### Finding the biaxial strain in the (111) plane that gives CaS (rock salt) a target volume per atom

Using PBE in Quantum ESPRESSO 7.5, I searched for the biaxial strain in the (111) plane that gives CaS (rock salt) a volume per atom of 23.67 Å³, within 0.06 Å³. My calculations cover -1.2, 0, +1.2 and +2.4 % and nothing else.

Starting at +2.4 %, I get 24.00 Å³. Because stretching a crystal usually gives it more volume and the current value is too high, the next setting to try is 0 %. It gives 23.27 Å³. A linear estimate from the last two runs puts the target near +1.3 %, so I run at +1.2 %, the closest available setting. It gives 23.64 Å³. This result is within the tolerance, which ends the search after three runs.